# Selecting among crystals that contain scandium by elastic constant C11

We screened 14 crystals that contain scandium for an elastic constant C11 of 317.1 GPa, within 10.0 GPa, by calculating one candidate at a time with PET-MAD-S 1.6 in UPET. The mean nearest-neighbour distance of each candidate, known from earlier calculations, is listed below.

\begin{tabular}{lrr}
\hline
candidate & structure & mean nearest-neighbour distance (Å) \\
\hline
Sc3InC & Pm-3m & 2.46 \\
ScAlN2 & R-3m & 2.11 \\
Cs2NaScCl6 & Fm-3m & 2.76 \\
Sc2AlN3 & P-3m1 & 2.15 \\
Sc2GeS & R-3m & 2.68 \\
Sc2GaN3 & P-3m1 & 2.19 \\
ScH2F & P4/mmm & 1.96 \\
Sr3Sc2S6 & I4/mmm & 2.58 \\
ScRu & CsCl type & 2.77 \\
La3ScC & Pm-3m & 2.86 \\
YSc2N3 & I4/mmm & 2.21 \\
Y2ScAlN4 & R3m & 2.28 \\
LaSc2S4I & P4/mmm & 2.62 \\
Sc6InN7 & R-3m & 2.25 \\
\hline
\end{tabular}

The selection relied on a trend observed earlier for crystals that contain scandium: where the mean nearest-neighbour distance was larger, the elastic constant C11 was mostly lower.

The calculation for LaSc2S4I, the first candidate, yielded 77.5 GPa.

To raise the result, we selected Sc2GaN3, whose mean nearest-neighbour distance of 2.19 Å was smaller, and obtained 433.3 GPa.

From a straight line through the two latest results, the target was expected near a mean nearest-neighbour distance of 2.33 Å. We therefore calculated Y2ScAlN4, with 2.28 Å, and obtained 312.0 GPa.

This value fell within the tolerance, so the crystal was accepted and the search was concluded.